### Screening of crystals of space group R-3m for a chosen mean nearest-neighbour distance

Goal: a mean nearest-neighbour distance of 2.31 Å (tolerance 0.03 Å) among 14 crystals of space group R-3m. Method: PBE+rVV10L in VASP, one candidate per run. Below, each candidate is shown with its mean atomic mass, known in advance.

```
candidate   mean atomic mass (u)
ZrMoN2                     53.80
PbAs2Te2O2                 92.03
AuPt                      196.03
CdPbI4                    137.87
AlIr                      109.60
CaLi4CdSn2                 52.21
Ta2W3                     182.68
SnP3                       52.91
AlRu                       64.03
PbAs2Te2S2                 96.62
Zr4C3N                     51.87
NaInSe2                    73.94
GeP3                       41.39
C                          12.01
```

To choose among the candidates, I rely on earlier results for crystals of space group R-3m, which show that those with a higher mean atomic mass mostly have a larger mean nearest-neighbour distance.

Starting candidate: NaInSe2, result 2.85 Å.

The result is above the target. Next came C, with a lower mean atomic mass of 12.01 u, which gave 1.42 Å.

The two latest results, joined by a straight line, point to a mean atomic mass of roughly 50.55 u. I chose Zr4C3N, whose mean atomic mass of 51.87 u is closest, and got 2.31 Å.

This crystal is the one I was looking for.